Search over pressure for a prescribed lattice parameter a of HfNbN2 (P-6m2)

Using UPET with PET-MAD-S 1.6, we determined which pressure brings the lattice parameter a of HfNbN2 (P-6m2) to 3.0119 Å, allowing a deviation of 0.0030 Å. Runs are available at 0, 5, 10 and 15 GPa and at no other settings.

Starting at 0 GPa, we obtain 3.0336 Å. The value obtained so far is too high. Since pressure usually shortens the lattice parameters, the next run was made at 5 GPa, which gives 3.0135 Å. As this falls within the tolerance, the search stops, having taken two runs in total.